The exercise asked which of 15 crystals that contain nitrogen had a minimum direct gap of 1.782 eV, within 0.100 eV. The minimum direct gap was calculated with HSE03 in the unnamed code, one candidate at a time. The structures used here had first been relaxed with a different method, PBE. Before any runs were made, the mean atomic mass of every candidate was available, and the table listed it.

```
candidate  structure  mean atomic mass (u)
ScAlGa2N4      P-42m                 33.43
Sc3In2N5      I4/mmm                 43.45
YSc3AlN5         R3m                 32.08
Sc3AlInN5        R3m                 34.67
YIn2N3         P-3m1                 60.09
Y2ScAlN4       P-42m                 38.22
ScAlB2N4       P-42m                 18.70
Zr3Hf3N8        Imm2                 65.80
Sc4AlGaN6         C2                 30.05
Y2ScInN4      I4/mmm                 49.20
YAl2N3         P-3m1                 30.82
ScGaInN3        I4mm                 45.25
AlIn2N3           R3                 49.77
YAlIn2N4      I4/mmm                 50.19
Y2ScAlN4      I4/mmm                 38.22
```

Among crystals that contain nitrogen, earlier results showed that the minimum direct gap was mostly smaller where the mean atomic mass was higher. The search followed this trend.

1. The search started with YAl2N3. Its minimum direct gap was 2.323 eV.
2. Since the last result was too high, a candidate with a higher mean atomic mass was taken. For Y2ScAlN4 (P-42m) (38.22 u), 1.740 eV was obtained.

At 1.740 eV, the result for Y2ScAlN4 (P-42m) met the target, and two runs had been needed in all.